**Finding the biaxial strain in the (001) plane that gives KLaSn2O6 (I-42m) a chosen volume per atom**

We want to find the biaxial strain in the (001) plane at which KLaSn2O6 (I-42m) has a volume per atom of 13.132 Å³, within 0.020 Å³. To find it, we use calculations with PBEsol+D3, carried out in SIESTA. Calculations are available only at the following settings: -2.25, -1.5, -0.75 and 0 %.

Our starting point is 0 %, which gives 13.391 Å³. The value so far is too high. Since stretching a crystal usually gives it more volume, the next setting should lie on the side this indicates, so we try -0.75 %. It gives 13.263 Å³. From a straight line through the two most recent results, the target lies at about -1.52 %. So the next run is at -1.5 %, the nearest available setting. It gives 13.138 Å³. This is within the tolerance of the target, so the search ends here.